Runs at different values of the biaxial strain in its plane were performed with HSE06 in VASP 6.6.1 in order to bring the ionisation energy of Sn2TeSe (single layer) to 4.624 eV, within 0.020 eV. Only the settings -1, 0, +1 and +2 % could be sampled in the runs.

The initial run is performed at 0 % and gives 4.470 eV. With the value too low and the direction of change not yet known, a second setting, -1 %, is tried. This gives 4.318 eV.

A linear estimate from the last two runs places the target at about +1.0 %. The calculation is therefore performed at +1 %, the closest available setting, and yields 4.617 eV. Since the deviation from 4.624 eV is within the tolerance, this setting was accepted and the search was terminated after three runs.